The question is which biaxial strain in the (0001) plane gives Ti3Al (P6_3/mmc) a density of 4.312 g/cm³, within 0.009 g/cm³. It is answered by calculations with PBE, carried out in GPAW. Calculations are available only at the following settings: -2.25, -1.5, -0.75 and 0 %.

Starting at −0.75 %, the result is 4.292 g/cm³. Because stretching a crystal usually lowers its density, a value that is too low points the search towards −1.5 %, where the result is 4.339 g/cm³. No setting meets the tolerance. The neighbouring settings −1.5 % and −0.75 % give results on either side of the target of 4.312 g/cm³, but neither is close enough. The nearer is −0.75 %, at 4.292 g/cm³, and linear interpolation between the two places the target at about −1.07 %.